We wanted to find the biaxial strain in the (001) plane at which the density of NbFeO4 (P2/c) came to 5.332 g/cm³, within 0.010 g/cm³, and answered this with PBEsol calculations in VASP. Calculations were limited to the settings -2, -1, 0, +1 and +2 %.

We began at 0 % and obtained 5.451 g/cm³. At this stage the value was too high. It is known that stretching a crystal usually lowers its density. The search therefore continued with +2 %, and the result was 5.334 g/cm³. The result was close enough to 5.332 g/cm³, within the tolerance, and the search stopped here.